Among 15 crystals of space group Pmmm, one with a shear modulus of 17.37 GPa, within 4.00 GPa, is sought. The shear modulus is calculated for one candidate at a time at the PET-MAD-S 1.6 level with UPET. For each candidate, the mean nearest-neighbour distance obtained in earlier calculations is summarised in the table below.

| candidate | mean nearest-neighbour distance (Å) |
|---|---|
| HfWO4 | 2.020 |
| Ti3TaSi4 | 2.587 |
| Ti2AlCu | 2.676 |
| Sn2INF4 | 2.198 |
| CsPbICl2 | 3.136 |
| TaW2Mo | 2.762 |
| Li2In3Sn2Pb | 3.173 |
| TiTa5C6 | 2.210 |
| ZnCu2Hg | 2.593 |
| CsKCa2P2 | 3.094 |
| CsKCa2Sb2 | 3.352 |
| CsKCa2As2 | 3.163 |
| Ti2Ta2Si3Ge | 2.579 |
| Y2PICl2 | 2.800 |
| Ca3La3Sn2 | 3.511 |

Earlier results for crystals of space group Pmmm show that a larger mean nearest-neighbour distance mostly goes with a lower shear modulus, and this trend is used to guide the choice of candidates. Calculation of the first candidate, CsPbICl2, gives 4.94 GPa. As the result is too low, Y2PICl2 is calculated next, its mean nearest-neighbour distance of 2.800 Å being smaller. It yields 29.47 GPa. From a straight line through the two most recent results, a mean nearest-neighbour distance of about 2.966 Å is expected to meet the target. CsKCa2P2 (3.094 Å) comes closest among those left and gives 14.56 GPa. This result is within the tolerance, so this crystal was identified as the one sought.